**Choosing the strain along [0001] under uniaxial stress that gives Ti2GeC (P6_3/mmc) a wanted density**

This search concerns Ti2GeC (P6_3/mmc) and its density. The target is 5.580 g/cm³, with a tolerance of 0.005 g/cm³. The setting to vary is the strain along [0001] under uniaxial stress, and the runs use r2SCAN in VASP. The available settings are limited to 0, +1, +2 and +3 %.

At 0 %, the first run gives 5.620 g/cm³. At this point the value is too high. The relevant fact is that stretching a crystal usually lowers its density. This points to +1 % as the next setting. The run gives 5.593 g/cm³. The last step went the right way but not far enough. The next run is at +2 %, further on. It gives 5.566 g/cm³. No available setting meets the target. The results for +1 % and +2 % lie on either side of 5.580 g/cm³. Both miss the tolerance. The closest is +1 %, which gives 5.593 g/cm³. Straight-line interpolation puts the target at about +1.5 %.